The aim is to find the pressure at which GaInSbAs (Cm) has a change in volume per atom of −1.15 %, to within 0.20 %. Calculations use SevenNet-l3i5 in SevenNet 0.13.0. Only the settings 0.5, 1, 1.5 and 2 GPa can be computed, and the search is restricted to them.

The first run, at 1 GPa, gives −2.22 %. This is too low, and one run does not show which way to go. A second run at 0.5 GPa gives −1.15 %. The result is close enough to −1.15 %, and no further runs are needed.